# Search for a given Debye temperature among crystals of space group R3

Among 15 crystals of space group R3, the one sought has a Debye temperature of 578 K, allowing 10 K. Its Debye temperature is obtained candidate by candidate with SevenNet-0 in SevenNet 0.13.0. The table lists the volume per atom for each candidate, known from earlier calculations.

```
candidate	volume per atom (Å³)
HfZn2SnO6	11.8
CdCoSn2O6	12.6
Mg2HfSiO6	10.3
Na2V3MnO8	11.9
Ti2FeNiO6	10.6
Co4Se3S5	14.8
Mg2ZrSiO6	10.4
MgZnGeSnO6	11.1
Na2TaNbO6	12.4
Sc2AlInO6	11.4
BaCaScNbO6	13.8
GaHgSn2O6	12.7
LuYSc2O6	13.6
Sc2RuBiO6	12.7
Mg2TiSiO6	9.8
```

For crystals of space group R3, earlier results show that the Debye temperature is mostly lower where the volume per atom is larger. This rule guides which candidate comes next.

The search opens with Mg2ZrSiO6, whose Debye temperature comes out as 658 K.

With the result too high, Sc2AlInO6 is chosen for its larger volume per atom of 11.4 Å³. It returns 579 K.

Sc2AlInO6 meets the target with 579 K, after two runs.